We search for the biaxial strain in the (001) plane that sets the mean nearest-neighbour distance of Al2Ga2InAs5 (Cm) to 2.489 Å within 0.002 Å. Each run uses PBE in VASP 6.6.1. Calculations are available only at -2, -1, 0, +1 and +2 %.

We start at 0 %. This gives 2.498 Å. The result to date is too high. The next step follows from the fact that stretching a crystal usually moves its atoms apart. Setting −1 % gives 2.488 Å. The search is complete after two runs, as this result lies within the tolerance. By interpolation, the setting for exactly 2.489 Å is about −0.90 %.